### Searching crystals that contain hafnium for a crystal with a given formation energy

We search 15 crystals that contain hafnium for one with a formation energy of -1.755 eV/atom, within 0.100 eV/atom, and calculate the formation energy with PBEsol in GPAW 26.7.0 for one candidate at a time. The table below lists the mean atomic mass of each candidate, which is already known.

| candidate | structure | mean atomic mass (u) |
|---|---|---|
| Hf4W3MoSi8 | Pm | 99 |
| Hf6AlSiC4 | P-6m2 | 98 |
| ZrHfO4 | C2/m | 56 |
| HfRuPb2O6 | C2/m | 79 |
| ScZr2Hf2AlN2 | P3m1 | 80 |
| Hf3Nb2SiN6 | P-3m1 | 69 |
| Ba2Hf2Bi3Br3 | P-6m2 | 150 |
| HfMoS5 | Pmn2_1 | 62 |
| HfTiNb2Si8 | P2 | 53 |
| ZrHf3Nb2N6 | P-3m1 | 75 |
| ZrHfTi2O8 | Cmm2 | 41 |
| Y4HfGe3O14 | R-3m | 44 |
| ZrHfGe2O8 | Cm | 45 |
| ZrHf2IrSi4 | Pm | 94 |
| Hf2CoPt3Si4 | C222 | 111 |

The search relies on earlier results for crystals that contain hafnium, in which a higher mean atomic mass mostly comes with a higher formation energy. The search begins with Y4HfGe3O14. Its formation energy is -2.950 eV/atom. We are below the target and move to a higher mean atomic mass: HfRuPb2O6, at 79 u, yields -1.783 eV/atom. This crystal meets the criterion, and the search closes.